**Al2Cu (I4/mcm): setting the volume per atom through the choice of biaxial strain in the (110) plane**

To find the biaxial strain in the (110) plane at which Al2Cu (I4/mcm) has a volume per atom of 14.78 Å³ (within 0.02 Å³), I ran a series of PBEsol calculations in the unnamed plane-wave code. Runs are possible at 0, +1, +2 and +3 % and at no other settings.

At 0 %, the calculation gives 14.45 Å³. Because stretching a crystal usually gives it more volume, and the current value is too low, the appropriate next step is +1 %. The run there gives 14.64 Å³. A straight line through the last two runs reaches the target at about +1.7 %. The nearest available setting is +2 %, which gave 14.79 Å³. This lies within the tolerance, so the search ends here.